At what biaxial strain in the (001) plane does Sn4TeSeS2 (Pm) reach an effective hole mass of 0.600 mₑ, to within 0.020 mₑ? To find out, we run mBJ calculations in VASP at several settings. We started from structures that had been relaxed with rVV10. Only the following settings are available for runs: -2.4, 0, +1.2 and +2.4 %.

To begin, we calculate at 0 %. The result is 0.402 mₑ. That is too low, and one run does not tell us which way to go, so we try +2.4 % next. It gives 0.612 mₑ. That is close enough to 0.600 mₑ, and the search ends after two runs.